# Finding a target surface energy among films that contain tin

Here we have 11 films that contain tin. We want one whose surface energy is 1.370 J/m², give or take 0.030 J/m². The runs use LDA in VASP 6.6.1, one candidate at a time. For each candidate, earlier calculations provide the mean nearest-neighbour distance. The following table collects them.

```
candidate       crystal structure    film  mean nearest-neighbour distance (Å)
Pd2GeSn(100)               Pmn2_1   7.1 Å                                 2.50
MgSn(100)                    Pmmn  10.6 Å                                 2.90
BeSnAs2(11-20)                R3m   5.9 Å                                 2.32
NaSnP(11-20)               P6_3mc   3.8 Å                                 2.57
Li2AgSn(110)              Heusler   8.9 Å                                 2.78
Si2Sn(110)               I4_1/amd   8.7 Å                                 2.48
Sr2TiSnO6(100)               I4/m   8.3 Å                                 2.02
SnO2(100)                I4_1/amd   8.0 Å                                 2.00
PtSn2(111)               fluorite  11.3 Å                                 2.73
YSn3(111)              Cu3Au type   5.3 Å                                 3.18
MgSnSeS(11-20)                R3m   7.8 Å                                 2.51
```

For films that contain tin, earlier results link mean nearest-neighbour distance and surface energy. Where the mean nearest-neighbour distance is larger, the surface energy is mostly lower. This helps us pick candidates.

We start with YSn3(111). The result is 0.700 J/m². This lies below the target. So we move to a smaller mean nearest-neighbour distance. Si2Sn(110) has 2.48 Å and gives 1.159 J/m². A linear estimate through the two most recent results gives a mean nearest-neighbour distance of about 2.16 Å. Of the candidates still available, Sr2TiSnO6(100) lies nearest at 2.02 Å, and its result is 1.356 J/m². The result is close enough to 1.370 J/m², and the search stops here.